## Screening crystals of space group Pm by density of states near the Fermi level

The search covers 9 crystals of space group Pm and looks for a density of states near the Fermi level of 0.63 states/eV per atom ± 0.03 states/eV per atom. Each candidate gets its own AM05 calculation in SIESTA. All structures were relaxed with PBEsol before these calculations. The table gives the known mean atomic mass of each candidate.

| candidate | mean atomic mass (u) |
|---|---|
| VPdPt2Si2Ge2 | 94 |
| TaWMo6 | 118 |
| PdPt2RuSi2Ge2 | 100 |
| Ni5Pd3 | 77 |
| CoPdPt2Si2Ge2 | 95 |
| ZrNbNi2 | 75 |
| NiPdPt2Si2Ge2 | 95 |
| ZrTiNi2 | 64 |
| Fe2Ni3Pd3 | 76 |

Earlier results for crystals of space group Pm show a trend: as the mean atomic mass grows, the density of states near the Fermi level mostly falls. This trend steers the choice of the next candidate. The first calculation treats Ni5Pd3 and yields 1.98 states/eV per atom. The result exceeds the target. We move to a higher mean atomic mass and pick TaWMo6 (118 u), which gives 0.54 states/eV per atom. The result falls short of the target. We move to a lower mean atomic mass and pick PdPt2RuSi2Ge2 (100 u), which gives 0.31 states/eV per atom. For PdPt2RuSi2Ge2, the value moves the wrong way. The mean atomic mass alone does not settle the outcome. Since the value is too low, we choose VPdPt2Si2Ge2, whose mean atomic mass is lower at 94 u. Its result is 0.63 states/eV per atom. That is within the tolerance, so this crystal is the one sought. The search stops here.